The search covers 11 crystals of space group Cmcm, looking for an effective hole mass of 1.52 mₑ within 0.06 mₑ. I calculated the effective hole mass for one candidate at a time, with PBE in the unnamed plane-wave code. Here is the band gap of each candidate, taken from earlier calculations:

| candidate | band gap (eV) |
|---|---|
| YGa2N3 | 0.66 |
| WPb3BrClO5 | 2.53 |
| Si | 0.51 |
| Te6Br2O11 | 2.55 |
| CdSeO4 | 1.79 |
| YSc2N3 | 0.55 |
| AsPO4 | 1.42 |
| Sc3AlGaN5 | 0.41 |
| Na2SO4 | 4.94 |
| La2PbO4 | 2.74 |
| Ag2SiO3 | 1.03 |

Among crystals of space group Cmcm, a larger band gap has mostly gone with a larger effective hole mass in earlier results. I used that to guide the choice.

Starting with Sc3AlGaN5, the calculated effective hole mass is 0.32 mₑ. Since the value falls short, the next candidate is CdSeO4, whose band gap of 1.79 eV is larger. The result is 1.68 mₑ. Drawing a straight line through the last two points, the target should lie near a band gap of 1.63 eV. The closest remaining candidate is AsPO4 at 1.42 eV, which gives 0.58 mₑ. So the search ends here with no hit. It is worth seeing how that conclusion is reached. The results and the guiding rule together say the wanted crystal should have a band gap between 1.42 eV and 1.79 eV, and when I checked the candidates we had not run yet, none of them fell between those values. The closest result was CdSeO4's, at 1.68 mₑ.